## Finding the biaxial strain in the (001) plane at which NbAs (I4_1md) reaches a set in-plane stress

The aim is the biaxial strain in the (001) plane at which the in-plane stress of NbAs (I4_1md) comes to −7.6 GPa, within 0.7 GPa. The runs use PBEsol in GPAW. Only the settings -2.4, -1.2, +1.2 and +2.4 % can be computed.

The search starts at +1.2 %, which gives 3.9 GPa.
The current value is too high, and more stretching needs more tensile stress. This points to −1.2 % as the next setting. It gives −3.6 GPa.
A straight line through the last two runs reaches the target at about −2.5 %. The nearest available setting, −2.4 %, gives −7.3 GPa.
This is within the tolerance, so the search ends.